We searched 12 films with (10-10) faces that contain titanium for one with a density of states near the Fermi level of 1.101 states/eV per atom, within 0.030 states/eV per atom. Each candidate was calculated in turn with r2SCAN in the unnamed code. For each candidate, the mean nearest-neighbour distance is known from earlier calculations, as shown in the following table.

```
candidate           crystal structure                     film  mean nearest-neighbour distance (Å)
Ti3Sn(10-10)                 P6_3/mmc                   10.1 Å                                 2.84
Ti3SeS2(10-10)                      –   8 Å, Se at the surface                                 2.43
TiPdGe(10-10)                   P-62m                   18.9 Å                                 2.55
Ti4GaTl(10-10)                      –   8 Å, Tl at the surface                                 2.58
Ti3Mo3As2N4(10-10)                  –   7 Å, As at the surface                                 2.17
Ti4Ta(10-10)                        –  13 Å, Ta at the surface                                 2.71
Ti3S2O(10-10)                       –    8 Å, O at the surface                                 2.29
Ti2O(10-10)                 CdI2 type                   12.9 Å                                 2.09
ZrTi2N3(10-10)                  P-3m1                   10.6 Å                                 2.05
Ti4Nb(10-10)                        –  13 Å, Nb at the surface                                 2.67
Ti(10-10)                           –  13 Å, Ti at the surface                                 2.64
Ti6NO(10-10)                    P-31c                    8.9 Å                                 2.04
```

The choice of candidates followed a trend from earlier results for films with (10-10) faces that contain titanium. In these, the mean nearest-neighbour distance and the density of states near the Fermi level mostly rise together.

The first candidate is TiPdGe(10-10). Its density of states near the Fermi level is 0.428 states/eV per atom. To raise the result, we chose Ti3Sn(10-10), whose mean nearest-neighbour distance is larger (2.84 Å). This gives 1.354 states/eV per atom. A linear estimate places the target near a mean nearest-neighbour distance of 2.76 Å. The closest remaining candidate is Ti4Ta(10-10), with 2.71 Å, which gives 1.273 states/eV per atom. To lower the result, we chose Ti4GaTl(10-10), whose mean nearest-neighbour distance is smaller (2.58 Å). This gives 1.076 states/eV per atom. This is the crystal that was sought.